The question is which biaxial strain in the (0001) plane brings the elastic constant C11 of BN (P-6m2) to 1069 GPa, within 10 GPa. Calculations with rev-vdW-DF2 in Quantum ESPRESSO answer it. The available settings are -4.5, -3, -1.5 and 0 %. No others can be run.

Starting at 0 % yields 882 GPa. The first setting lay at the edge of the range. The resulting value was too low. The search could only continue in one direction. It continued with -3 %. The value there is 1069 GPa. This meets the target of 1069 GPa within the tolerance. The search stops after two runs.